### Finding the biaxial strain in the (010) plane that gives W3MoSe8 (Pmm2) a chosen in-plane stress

The aim is to find the biaxial strain in the (010) plane that brings the in-plane stress of W3MoSe8 (Pmm2) to 2.1 GPa within 0.4 GPa. We calculate this with GFN1-xTB in tblite 0.8.0. We compute this quantity only at -2, -1, +1 and +2 %.

A first calculation at -1 % gives -1.9 GPa. Because more stretching needs more tensile stress and the present value is too low, we choose +2 % as the next setting. It gives 3.6 GPa. The straight line through the two most recent points crosses the target at roughly +1.2 %. Running at +1 %, as close as the settings allow, gives 1.9 GPa. This run satisfies the tolerance and completes the search.